In this example we had 12 crystals that contain cobalt and wanted to find one with a minimum optical phonon frequency of 106.7 cm⁻¹, within 8.0 cm⁻¹. We calculated the minimum optical phonon frequency with LDA in VASP 6.6.1, one candidate at a time.

We already had the mean atomic mass of all candidates, as shown in the table below.

```
candidate,structure,mean atomic mass (u)
TiCo2Ir,P4/mmm,89.5
V2Co,antifluorite,53.6
CoOsSb4,P2/m,122.7
Co2Si,antifluorite,48.7
Al2CoPt,Heusler,77.0
CoNiSn2,P4/mmm,88.8
LaCo3B,Pm-3m,65.3
MnCo2Si,Heusler,50.2
CoSi2,fluorite,38.4
AlCo2Pb2,P-3m1,111.8
Al2CoRu,P4/mmm,53.5
CoCu2,fluorite,62.0
```

Our choice was guided by earlier results for crystals that contain cobalt. In those, a higher mean atomic mass had mostly come with a lower minimum optical phonon frequency. As the first candidate we took CoCu2. The result was 183.8 cm⁻¹. This was too high, so next we chose a crystal with a higher mean atomic mass: TiCo2Ir, whose mean atomic mass is 89.5 u. It gave 167.8 cm⁻¹. We were above the target. Following the rule of thumb, we tried AlCo2Pb2, whose mean atomic mass of 111.8 u is higher. The result was 65.1 cm⁻¹. At this point the search stopped without a match. Based on the results so far and the rule that guided the search, the crystal we wanted should have had a mean atomic mass between 89.5 u and 111.8 u, but none of the untried candidates fell in that range. The closest result came from AlCo2Pb2, with 65.1 cm⁻¹.